We ask at which thickness of a film with (110) faces the mean nearest-neighbour distance of ZnCdO2 (P4/mmm) reaches 2.216 Å, within 0.002 Å, and answer with PBE calculations in CP2K 2026.2. Runs are available at 4.6, 6.9, 9.2 and 11.5 Å and at no other setting, so the answer must be one of these.

We start with 9.2 Å and obtain 2.198 Å. The value lies below the target. A single run gives no direction, so we add a second run at 4.6 Å, which gives 2.169 Å.

The last step goes the wrong way, so we try 11.5 Å, on the other side. It gives 2.216 Å. We are now within the tolerance, so no further run is needed. The search takes three runs in total.